### Which share of O replaced by S brings the density of WO3 (ReO3 type) to its target value

We have been determining, by calculation with r2SCAN in GPAW, which share of O replaced by S gives WO3 (ReO3 type) a density of 4.9 g/cm³ to within 0.1 g/cm³. Only the settings 0, 33.3, 66.7, 83.3 and 100 % were available for runs, and no values between them have been computed.

Our starting point was 100 %, where the calculation gave 4.6 g/cm³.

After the first run, made at an extreme of the range, came out too low, the direction of the search was fixed, and the following run at 83.3 % produced 4.9 g/cm³. Since this is within the tolerance, the search was complete.